# Finding the thickness of a film with (010) faces that gives VW2Si4Ge2 (Fmmm) a chosen density of states near the Fermi level

At which thickness of a film with (010) faces does the density of states near the Fermi level of VW2Si4Ge2 (Fmmm) reach 0.543 states/eV per atom, within 0.030 states/eV per atom? Calculations with PBE in CP2K answer this. Runs are possible at 4, 8, 12 and 15.9 Å, and not at any setting in between.

The first run, at 8 Å, gives 0.674 states/eV per atom.

This is too high. With only one run, the direction is not yet known, so a second run is made at 4 Å. It gives 1.171 states/eV per atom.

The change went the wrong way. A run at 15.9 Å, on the other side, follows and gives 0.542 states/eV per atom.

This meets the target of 0.543 states/eV per atom within the tolerance, and no further runs are needed.